Which of 14 crystals of space group C2 that contain sulfur has an effective hole mass of 1.5 mₑ, within 0.1 mₑ? To answer this, the effective hole mass is calculated with r2SCAN in VASP 6.6.1 for one candidate after another. The following table gives the minimum direct gap of the candidates, based on earlier calculations.

```
candidate,minimum direct gap (eV)
Ge4Se7S,2.30
Cd6TeS5,1.29
TiGeSn2Se4S4,1.34
K2Hg3Ge2S8,2.44
Cs2AlGaS4,3.81
ScAlCdTe2S2,2.16
Rb4Ni3Pd3S8,1.24
Cd4Hg2Te4SeS,0.45
TiSn3Se2S6,0.51
AlInCdTe2S2,1.59
CdCu2GeSe2S2,0.45
Zn4Hg2Te4SeS,0.64
SiS2,2.84
Zn2Cu4SiGeS8,1.26
```

Among crystals of space group C2 that contain sulfur, a larger minimum direct gap has mostly gone together with a larger effective hole mass in earlier results, and the search uses this to choose the next candidate. First, ScAlCdTe2S2 is calculated, giving 0.8 mₑ. That is too low. A candidate with a larger minimum direct gap is needed, so SiS2 (2.84 eV) comes next and gives 1.5 mₑ. This is the crystal the search was looking for.